Search over strain along [11-20] under uniaxial stress for a target uniaxial stress in Pt3TeSe5 (P31m)

The aim is to find the strain along [11-20] under uniaxial stress that brings the uniaxial stress of Pt3TeSe5 (P31m) to -2.565 GPa, within 0.300 GPa. We answer this with rev-vdW-DF2 in VASP. The available settings are limited to -3, -1.5, +1.5 and +3 %.

At -3 %, the first calculation yields -3.346 GPa.

The current value is too low. Since more stretching needs more tensile stress, the next run uses +1.5 % and gives 1.690 GPa.

Between -3 % and +1.5 %, where the target lies, we try -1.5 % and obtain -1.731 GPa.

No setting meets the tolerance. The target of -2.565 GPa lies between the results for -3 % and -1.5 %, which are neighbouring settings, but neither result falls within the tolerance. The closer of the two is -3 %, with -3.346 GPa. A linear interpolation between the two results reaches the target at about -2.3 %.